I wanted the strain along [11-20] under uniaxial stress at which MgCdS2 (P3m1) has a minimum direct gap of 1.968 eV, to within 0.007 eV. To find it, I ran PBE+D4 in VASP. The only settings available for runs are 0, +1.5, +3 and +4.5 %.

Starting at +3 %, I get 1.928 eV. The value is below the target. To see which direction raises it, I ran +4.5 % next and got 1.883 eV. By a straight line through the two latest results the target lies at about +1.7 %. At +1.5 %, the closest available, I get 1.972 eV. This lies within the tolerance, which ends the search after three runs.